Aim: a crystal among 8 crystals of three elements with an electronic permittivity of 4.79, within 0.05. Method: LDA in VASP, one candidate at a time.

Known values of the minimum direct gap, from earlier calculations, for each candidate:

\begin{tabular}{lr}
\hline
candidate & minimum direct gap (eV) \\
\hline
MgPbSe2 (P3m1) & 1.347 \\
YAl3O6 (R3) & 5.154 \\
RbLaO2 (R-3m) & 3.167 \\
ScInO3 (R3c) & 2.972 \\
CaClF (half-Heusler) & 6.033 \\
LiGaO2 (P6\_3/mmc) & 3.042 \\
AlInO3 (R32) & 3.005 \\
Li2TeO3 (Cc) & 3.052 \\
\hline
\end{tabular}

I guide the choice by a trend seen in earlier results for crystals of three elements: those with a larger minimum direct gap mostly have a lower electronic permittivity.

My first calculation is for YAl3O6. It gives 3.72.

Too low. The next candidate has a smaller minimum direct gap: Li2TeO3 (3.052 eV). The result is 4.09.

With the result below the target, I go to a smaller minimum direct gap and calculate ScInO3 (2.972 eV). It gives 4.76.

That matches the target of 4.79 within the tolerance, and I stop after three runs.